A search over biaxial strain in the (001) plane for the wanted strain normal to the plane of BaSrHf2O6 (P4/mmm)

Which biaxial strain in the (001) plane brings the strain normal to the plane of BaSrHf2O6 (P4/mmm) to -0.28 %? We accept anything within 0.07 %. To find out, we run PBEsol in VASP 6.6.1. The catch is that runs exist for -1.5, -0.75, +0.75 and +1.5 % and for nothing in between.

Start with +1.5 %. The value comes out at -0.63 %.

Right now we are too low. From physics, a crystal that is stretched in a plane usually gets thinner across it. So the next run should use +0.75 %. That run gives -0.32 %.

This meets the target -0.28 % within the tolerance. No more runs are needed.